## Finding the share of As replaced by P that gives AlGa3SbAs3 (Pmm2) the wanted bulk modulus

For AlGa3SbAs3 (Pmm2), we search for the share of As replaced by P that gives a bulk modulus of 72 GPa within 1 GPa, calculating each setting with PBEsol in the unnamed plane-wave code. Keep in mind that calculations are available only at 0, 33.3, 66.7 and 100 %, so the answer has to be one of these settings.

We start at 33.3 % and obtain 68 GPa. The result falls short of the target. A second point is needed to see the trend, and at 0 % we find 65 GPa. A straight line through the last two runs reaches the target at about 78 %. The nearest available setting is 66.7 %, which gives 72 GPa. The run at 66.7 % gives 72 GPa and meets the target of 72 GPa, after three runs.